The task: find the share of Ca replaced by Sr at which Ca (fcc) has a volume per atom of 45.776 Å³, within 0.600 Å³. We use PBEsol in VASP for each run. Only a fixed set of settings can be run: 0, 25, 50, 75 and 100 %.

First run: at 0 %, we get 40.601 Å³. Since the first setting was at the end of the list and gave a value that is too low, the remaining settings all lie on one side. We take 25 %. The result is 43.221 Å³. The linear estimate from the last two runs is about 49 %. The nearest setting is 50 %. There we get 46.050 Å³. That falls within the tolerance. We are done after three runs.